Which biaxial strain in the (100) plane gives Zn3CdS4 (Pm) a density of 4.51 g/cm³? The tolerance is 0.01 g/cm³. Runs with PBEsol in VASP settle this. Each run must use one of the settings -2.4, -1.6, -0.8 and 0 %.

Run one is at 0 %. It gives 4.41 g/cm³. The result up to now is too low. The relevant fact is that stretching a crystal usually lowers its density. This points toward −0.8 %. At −0.8 % the value is 4.46 g/cm³. A linear estimate from the last two runs puts the target near −1.60 %. The run is made at −1.6 %, the closest setting. The result is 4.51 g/cm³. This value counts as a match for the target of 4.51 g/cm³. The search ends here.